## Finding a crystal of the required formation energy among crystals that contain zirconium

Runs with r2SCAN in the unnamed plane-wave code are made on 11 crystals that contain zirconium, one candidate at a time, to find one with a formation energy of −0.6304 eV/atom to within 0.0600 eV/atom.

The table below gives the mean nearest-neighbour distance of every candidate, taken from earlier calculations.

| candidate | mean nearest-neighbour distance (Å) |
|---|---|
| ZrAlCu2 (Heusler) | 2.686 |
| ZrTiSi2Ge2 (F222) | 2.638 |
| Zr3TiN4 (Cmmm) | 2.232 |
| ZrTiN2 (R-3m) | 2.197 |
| NaLaZr2O6 (Amm2) | 2.134 |
| Zr2HfAlN (Cmcm) | 2.384 |
| ZrTi2VSi6Ge2 (C222) | 2.564 |
| Zr2HfTi2NbN6 (Amm2) | 2.161 |
| Zr2TiNiSi4 (Pm) | 2.495 |
| Zr2V2SiGe (P4mm) | 2.620 |
| ZrIn3N4 (Pm-3m) | 2.342 |

Previous results suggest that, for crystals that contain zirconium, the formation energy is mostly higher where the mean nearest-neighbour distance is larger. Candidates are picked with this in mind. We begin with ZrTi2VSi6Ge2. Its formation energy is calculated as −0.4209 eV/atom. Above target, hence a candidate with a smaller mean nearest-neighbour distance: Zr2TiNiSi4, with 2.495 Å, giving −0.6263 eV/atom. This is the crystal we were looking for, so the search stops here.